Crystals of space group P3m1 that contain arsenic with a given formation energy

For 9 crystals of space group P3m1 that contain arsenic, the question is which one has a formation energy of -0.4290 eV/atom within 0.0090 eV/atom. Runs use rSCAN with GPAW, one crystal at a time. The candidates and their mean atomic masses, known in advance:

```
candidate   mean atomic mass (u)
Al6SbAs2P3                  43.9
AlInAs2                     72.9
AlGa5As6                    68.8
AlIn2SbAs2                  88.0
GaAlAs2                     61.6
AlGaSbAs                    73.3
In6SbAs2P3                  87.8
Ga6SbAs2P3                  65.2
AlSbAs2                     74.6
```

Earlier results for crystals of space group P3m1 that contain arsenic show that those with a higher mean atomic mass mostly have a higher formation energy. This trend guides the choice of candidates, and it applies only to crystals of space group P3m1 that contain arsenic.

1. The first candidate is AlGa5As6, with a formation energy of -0.4911 eV/atom.
2. Too low: the search moves to a higher mean atomic mass, choosing AlSbAs2 (74.6 u). The result is -0.1371 eV/atom.
3. A linear estimate through the last two points gives a mean atomic mass of about 69.8 u, so AlInAs2, at 72.9 u, is next. It yields -0.4862 eV/atom.
4. The next candidate, AlGaSbAs, has a higher mean atomic mass of 73.3 u and gives -0.3357 eV/atom.

Search ended without a match. The results so far and the search rule place the wanted crystal at a mean atomic mass between 72.9 u and 73.3 u, but none of the untried candidates falls in that range. The closest result was that of AlInAs2, at -0.4862 eV/atom.